Problem: at which biaxial strain in the (100) plane does the density of KLaSn2O6 (P4/mmm) reach 6.24 g/cm³, to within 0.01 g/cm³? We answer this with MACE-MPA-0 calculations in MACE. Keep in mind that calculations are available only at -1.6, -0.8, 0, +0.8 and +1.6 %, so the answer has to be one of these settings.

The first run, at 0 %, gives 6.15 g/cm³. So far the result is too low. Recall that stretching a crystal usually lowers its density. Following that, we try -1.6 % next and obtain 6.28 g/cm³.

A straight line through the last two runs reaches the target at about -1.11 %. The nearest available setting is -0.8 %, which gives 6.22 g/cm³. There is no setting that works. The target of 6.24 g/cm³ falls between the results of the neighbouring settings -1.6 % and -0.8 %, and neither result is close enough. We take -0.8 %, the closer of the two, which gives 6.22 g/cm³. Connecting the two results with a straight line, the target is reached at about -1.07 %.